### Adjusting pressure to reach a chosen phonon-limited resistivity at 300 K in Sc (hcp)

The question was at which pressure the phonon-limited resistivity at 300 K of Sc (hcp) came to 39.7 μΩ cm, within 0.1 μΩ cm. This was answered by PBEsol calculations in the unnamed plane-wave code. We could run the calculations at 0, 1.5, 3 and 4.5 GPa, and at no other settings.

Run 1 was made at 0 GPa and gave 41.5 μΩ cm. The first run had used a setting at one end of the range, and its result was too high. Only settings on one side were left, so 3 GPa came next. It gave 39.8 μΩ cm. That met the target within the tolerance. The search was closed after two runs.